Target Young's modulus 86.9 GPa, tolerance 10.0 GPa, among 14 crystals of space group P31m. Calculations one candidate at a time, PBE in VASP.

Known mean nearest-neighbour distance per candidate, taken from previous calculations:

| candidate | mean nearest-neighbour distance (Å) |
|---|---|
| AlGa2In3N6 | 1.986 |
| Si5PbC6 | 1.922 |
| Zn3Si2GeN6 | 1.812 |
| Al6As3PN2 | 2.139 |
| Ga6P5N | 2.213 |
| Al3GaIn2P6 | 2.408 |
| Al3Ga3Sb3AsP2 | 2.485 |
| Hf2TiSi3C6 | 1.946 |
| Al2In3BN6 | 1.830 |
| Na2LiGa3Se3S3 | 2.612 |
| GaIn5P6 | 2.498 |
| Zn5BeO6 | 1.858 |
| B6Sb3As2P | 2.084 |
| TiWN | 2.082 |

Earlier results for crystals of space group P31m show that a larger mean nearest-neighbour distance mostly goes with a lower Young's modulus. This guides the choice of the next candidate.

First candidate: Si5PbC6, with a Young's modulus of 362.6 GPa. The result is too high. The next candidate is Na2LiGa3Se3S3, with a larger mean nearest-neighbour distance of 2.612 Å. It gives 47.6 GPa. From a linear estimate the target lies at a mean nearest-neighbour distance of about 2.526 Å. GaIn5P6, with 2.498 Å, comes nearest of those left and gives 84.7 GPa. This crystal is the one sought. Search complete.